The question: which of 15 crystals of space group P3m1 that contain palladium has a Young's modulus of 212.2 GPa, within 7.0 GPa? The Young's modulus is calculated with PET-OMat-S in UPET 0.3.1, for one candidate at a time. Below is the volume per atom for each candidate. These values come from earlier calculations.

| candidate | volume per atom (Å³) |
|---|---|
| NiAuPdSn | 18.62 |
| Al3NiPd | 15.02 |
| NiPd2IrSi2 | 14.36 |
| Ag2PdSn | 19.22 |
| In2Pd2Bi | 22.40 |
| Co2Ni2CuPd | 11.88 |
| Ni5Pd3Si2Ge2 | 13.06 |
| MnPdBiSb | 22.14 |
| InNiAgPd | 16.71 |
| InAu2PdSb | 22.39 |
| Pd3Pt2Ge2Sn3 | 20.80 |
| In2Ni2Pd | 16.93 |
| Pd2RuMo3Si3 | 16.75 |
| NiPd | 13.24 |
| Co7Pd3 | 12.39 |

For crystals of space group P3m1 that contain palladium, earlier results link volume per atom and Young's modulus. Where the volume per atom is larger, the Young's modulus is mostly lower. That steers the search.

1. First up is Ni5Pd3Si2Ge2, with a result of 94.3 GPa.
2. The value falls short. We choose Co2Ni2CuPd next, since its volume per atom, 11.88 Å³, is smaller. It gives 205.4 GPa.

The search ends here. This crystal is the one.